## Searching crystals of space group Pm for a target minimum optical phonon frequency

The task: find one of 11 crystals of space group Pm whose minimum optical phonon frequency is 105 cm⁻¹, within 5 cm⁻¹. We calculate candidates one by one with PET-OMat-S in UPET 0.3.1. Here is the bulk modulus of each candidate, as known from earlier calculations.

```
candidate    bulk modulus (GPa)
HfVW2Si4                  187.1
Pd4Pt2SiGe2               163.1
BaZn4Pb7S12                29.3
FePd3B4                   195.0
Ni2IrSi2Ge                172.8
FeNi3B4                   263.0
Zn7HgTe7Se                 41.6
HfTi7Si8                  145.4
AlIn7Sb2P6                 51.8
AlGaAsN                    74.0
Co3NiSi3Ge                172.3
```

Earlier results for crystals of space group Pm show that those with a higher bulk modulus mostly have a higher minimum optical phonon frequency. We use this to guide the choice.

1. We start with HfVW2Si4. The result is 77 cm⁻¹.
2. The result lies below the target. The next candidate needs a higher bulk modulus. We take FePd3B4 (195.0 GPa) and get 94 cm⁻¹.
3. Too low. FeNi3B4 has a higher bulk modulus, 263.0 GPa. Its result is 183 cm⁻¹.

The search ends here without a match. The results so far and the search rule place the wanted bulk modulus between 195.0 GPa and 263.0 GPa. No untried candidate falls in that range. The closest result is that of FePd3B4, with 94 cm⁻¹.